We look for the biaxial strain in the (0001) plane at which Mg2Zn5CdO8 (R3m) has a volume per atom of 13.04 Å³, within 0.02 Å³, using PBE in Quantum ESPRESSO. Runs are possible only at the following settings: -0.75, 0, +0.75 and +1.5 %.

At -0.75 %, the first result is 12.69 Å³. Our value is too low. It is known that stretching a crystal usually gives it more volume. Following that, we try 0 % and obtain 12.81 Å³. A straight line through the last two runs reaches the target at about +1.44 %. The nearest available setting is +1.5 %, which gives 13.05 Å³. The result lies within the tolerance, and the search is done after three runs.